**Screening antimony-doped crystals by substitution energy**

The task is to find which of 12 antimony-doped crystals has a substitution energy of -0.341 eV, within 0.080 eV. We calculate the substitution energy for one candidate at a time with PET-OMAD-S in UPET 0.3.1. Here are the distances to the site's neighbours of the candidates, all from earlier calculations.

| candidate | crystal structure | defect | mean distance to neighbours (Å) |
|---|---|---|---|
| Si3GeSnC3 | P3m1 | Sb-doped, cell of 32 atoms | 2.22 |
| TaNbW2C4 | P3m1 | Sb-doped, cell of 32 atoms | 2.30 |
| YAl2Ge2 | P-3m1 | Sb-doped, cell of 30 atoms | 2.71 |
| Si4GeSn3 | P-43m | Sb-doped, cell of 32 atoms | 2.63 |
| KBi2 | cubic Laves | Sb-doped, cell of 24 atoms | 3.30 |
| Cu3AsS4 | Pmn2_1 | Sb-doped, cell of 32 atoms | 2.53 |
| SiGe4Sn | P3m1 | Sb-doped, cell of 24 atoms | 2.64 |
| Pt3Pb | Cu3Au type | Sb-doped, cell of 32 atoms | 2.84 |
| Pt4Si3Ge | Pm | Sb-doped, cell of 32 atoms | 2.80 |
| Si3Ge5Sn2 | R3m | Sb-doped, cell of 30 atoms | 2.70 |
| Co3NiSi8 | Pm-3m | Sb-doped, cell of 24 atoms | 2.41 |
| Ge3C | P-3m1 | Sb-doped, cell of 32 atoms | 2.53 |

Within antimony-doped crystals, earlier results link the two properties. Crystals with a larger distance to the site's neighbours mostly have a lower substitution energy, and we pick the next candidate with this in mind.

First we calculate Sb-doped Co3NiSi8 and get 1.801 eV. That is too high, so we move to a crystal with a larger distance to the site's neighbours: Sb-doped Pt4Si3Ge, at 2.80 Å. It gives 1.164 eV. Since the result is too high, the next candidate should have a larger distance to the site's neighbours. We take Sb-doped Pt3Pb (2.84 Å) and get -0.335 eV. Its value is close enough to -0.341 eV, which makes it the crystal we wanted. The search took three runs.